## A search over the biaxial strain in the (001) plane for the band gap of Sc3In2N5 (I4/mmm)

Using PBEsol as run in VASP 6.6.1, calculations are performed for Sc3In2N5 (I4/mmm) at several values of the biaxial strain in the (001) plane until its band gap lies within 0.01 eV of 0.41 eV. Runs can be carried out only at 0, +1, +2 and +3 %, so the answer has to be found among these settings.

Starting at 0 %, the calculation returns 0.36 eV. With the first run at an extreme setting and its value too low, all remaining choices lay on one side. Of these, +2 % was taken next. Its result was 0.46 eV.

A straight line through the last two results reaches the target at about +1.0 %. The nearest available setting is +1 %, which gives 0.41 eV. The value now agrees with the target of 0.41 eV within the tolerance, and the search is complete after three runs.

The runs discussed so far are summarised in the table below, which keeps the order in which they were performed.

| strain (%) | band gap (eV) |
|---|---|
| 0 | 0.36 |
| 2 | 0.46 |
| 1 | 0.41 |